## InAlN2 (R3m): matching a target effective hole mass by adjusting the strain along [0001] under uniaxial stress

For InAlN2 (R3m), we look for the strain along [0001] under uniaxial stress at which the effective hole mass comes to 0.280 mₑ within 0.004 mₑ. All runs use PBE and are done in VASP. Runs can be done at -1.6, -0.8, 0, +0.8 and +1.6 %, but not at any setting in between or beyond.

At 0 %, the first result is 0.299 mₑ. We are above the target, and with only one run we cannot say which way to go. Trying -1.6 % gives 0.333 mₑ.

Drawing a straight line through the last two points puts the target near +0.89 %, so we run at +0.8 %, the closest setting available, and get 0.278 mₑ. This lies within the tolerance, and we stop here after three runs.